### Effective hole mass search among crystals that contain silicon

The effective hole mass of 10 crystals that contain silicon is calculated one by one with r2SCAN (VASP) until one reaches 1.1 mₑ within 0.1 mₑ.

Known values of band gap from previous calculations, per candidate:

| candidate | structure | band gap (eV) |
|---|---|---|
| Cd2SiGeAs4 | I-4 | 0.56 |
| Si2Ge | Imma | 0.65 |
| KSiAsO | R3m | 0.82 |
| CaAu2SiS4 | I222 | 1.53 |
| TiSiO4 | Pmmm | 1.65 |
| HfSiGe2O8 | Cmmm | 3.00 |
| Sr3SiO | Imma | 0.41 |
| Si5Sn | Imm2 | 0.50 |
| Mg8Si3Ge | Pm-3m | 0.32 |
| Si3SnO8 | Immm | 4.53 |

Among crystals that contain silicon, those with a larger band gap have mostly had a larger effective hole mass in earlier results, so the search uses band gap as a guide.

Cd2SiGeAs4 first. Result 0.1 mₑ.

Below target, so larger band gap next: HfSiGe2O8, band gap 3.00 eV, gives 1.7 mₑ.

Linear estimate puts the band gap at about 2.08 eV, so TiSiO4 (1.65 eV) is next. It gives 2.0 mₑ.

TiSiO4 moved the result away from the target, against the rule of thumb. Band gap does not decide alone. Search continues. As the result is too high, Si2Ge is chosen next, its band gap of 0.65 eV being smaller. It produces 0.2 mₑ.

Estimate by straight line: band gap ≈ 1.15 eV. Next KSiAsO (0.82 eV): 1.1 mₑ.

This crystal fits. No further candidates checked.